## Search among crystals that contain silicon for a target elastic constant C12

Among 10 crystals that contain silicon, I searched for one whose elastic constant C12 equals 177.92 GPa to within 6.00 GPa, using PBE calculations in VASP 6.6.1, one candidate at a time. From earlier calculations, I have the following values of volume per atom for the candidates.

| candidate | structure | volume per atom (Å³) |
|---|---|---|
| TiSiO4 | F-43m | 20.94 |
| NiSi2 | fluorite | 13.48 |
| FeNi2Si | Heusler | 11.28 |
| SiGe | zinc blende | 21.91 |
| Co3IrSi4 | R3 | 11.63 |
| Si7C | P-43m | 17.52 |
| MnNi2Si | Heusler | 11.55 |
| Rb2PtSi2 | P-3m1 | 41.89 |
| Li2CdSiSe4 | I-4 | 24.95 |
| ZnAg2SiSe4 | I-4 | 24.88 |

For crystals that contain silicon, earlier calculations show that the elastic constant C12 mostly falls as the volume per atom rises: a larger volume per atom usually comes with a lower elastic constant C12. This guided my choice.

1. The elastic constant C12 of Si7C, the first candidate, is 67.37 GPa.
2. Because this is too low, I picked FeNi2Si next, with a smaller volume per atom (11.28 Å³). The calculation yields 190.12 GPa.
3. From a linear estimate based on the last two results, the target corresponds to a volume per atom near 11.90 Å³. The closest remaining candidate is Co3IrSi4, with 11.63 Å³. Its result is 159.92 GPa.
4. To raise the result, I turned to MnNi2Si, which has a smaller volume per atom of 11.55 Å³. Its result is 179.04 GPa.

This crystal is therefore the one I was looking for.